The question is which of 13 crystals that contain silver has a band gap within 0.080 eV of 0.644 eV. rSCAN calculations in Quantum ESPRESSO are done for one candidate at a time. The geometries were taken from earlier relaxations with PBEsol.

For all candidates the mean atomic mass is known in advance. The values are:

\begin{tabular}{lrr}
\hline
candidate & structure & mean atomic mass (u) \\
\hline
AgH & wurtzite & 54 \\
FeAg & P4/mmm & 82 \\
Cu2AgAu & Pmm2 & 108 \\
Ag2ICl & P3m1 & 95 \\
AgNbO3 & R3c & 50 \\
RbAgCl2 & P4/mmm & 66 \\
AgBr & rock salt & 94 \\
Al9CuAgIr & P4mm & 51 \\
LiAgCl2 & P4/mmm & 46 \\
Cs2AgAuCl6 & I4/mmm & 78 \\
La2CuAgSi2 & P-6m2 & 84 \\
NaAgCl2 & P4/mmm & 50 \\
KAgCl2 & P4/mmm & 54 \\
\hline
\end{tabular}

Among crystals that contain silver, a higher mean atomic mass has mostly gone together with a smaller band gap in earlier results, and the choice was made accordingly.

Starting with NaAgCl2, the calculated band gap is 1.863 eV.

Because the result is too high, Cs2AgAuCl6 is calculated next, as its mean atomic mass of 78 u is higher. It gives 0.600 eV.

The target is met by Cs2AgAuCl6, with a value of 0.600 eV.